For ZnGeN2 (R-3m), the biaxial strain in the (10-10) plane giving a mean nearest-neighbour distance of 2.0328 Å (within 0.0030 Å) is determined by PBEsol calculations in CP2K 2026.2. Results can be obtained for 0, +0.5, +1 and +1.5 %, but not for intermediate or other settings.

Starting at 0 %, the result is 2.0990 Å. With the value of the first run too high at the extreme setting, the search can proceed in one direction only. It continues with +0.5 %, giving 2.0949 Å.

The direction was right, the step too short. A run further on, at +1 %, gives 2.0901 Å. Continuing in the same direction, a run at +1.5 % gives 2.0309 Å. This lies within the tolerance, and the search is complete.